Which of 8 crystals of space group I4_1/amd has a minimum direct gap of 2.1 eV, within 0.1 eV? We calculate the minimum direct gap for one candidate at a time with r2SCAN in GPAW 26.7.0. The table below collects the volume per atom of the candidates from earlier calculations.

| candidate | volume per atom (Å³) |
|---|---|
| YVSe4 | 27.78 |
| SrCu2O2 | 14.63 |
| HfTiO4 | 12.16 |
| LuVS4 | 23.13 |
| LuVSe4 | 26.77 |
| MgZnO2 | 9.53 |
| GeO2 | 10.38 |
| LuVO4 | 12.78 |

Among crystals of space group I4_1/amd, a larger volume per atom mostly goes with a smaller minimum direct gap, according to earlier results. The search uses this to choose among the candidates. The search begins with LuVSe4. Its minimum direct gap comes out at 0.6 eV. To bring the result up toward the target, we choose a smaller volume per atom: LuVS4 with 23.13 Å³, giving 0.9 eV. This is too low, so the next candidate has a smaller volume per atom: SrCu2O2, at 14.63 Å³. It gives 2.1 eV. That identifies the crystal in question, which ends the search after three runs.